The task is to pick, from 12 crystals of space group P4/mmm, a crystal whose volume per atom is 12.005 Å³, within 0.100 Å³. The volume per atom is computed with PBE+rVV10L in VASP 6.6.1, one candidate after another. For each candidate, the known mean atomic mass is given in the following table.

| candidate | mean atomic mass (u) |
|---|---|
| ZrNbC2 | 52.04 |
| TiNbC2 | 41.20 |
| Co6NiPt | 75.92 |
| LiGaO2 | 27.17 |
| Ca2FeCuO4 | 32.94 |
| HfNbC2 | 73.85 |
| Mn2FeCo | 56.16 |
| NbVC2 | 41.97 |
| Sr5AlHg4 | 126.74 |
| ZrHfC2 | 73.43 |
| Ba2TiTaO6 | 59.95 |
| Sr2TiSnO6 | 43.78 |

Earlier results show that, for crystals of space group P4/mmm, those with a higher mean atomic mass mostly have a larger volume per atom. The choice of candidates follows this.

Starting with NbVC2, the calculated volume per atom is 10.322 Å³. That falls short, so the next candidate is ZrNbC2, with a higher mean atomic mass of 52.04 u. Its result is 12.102 Å³. That is within tolerance, so this crystal is the answer to the search.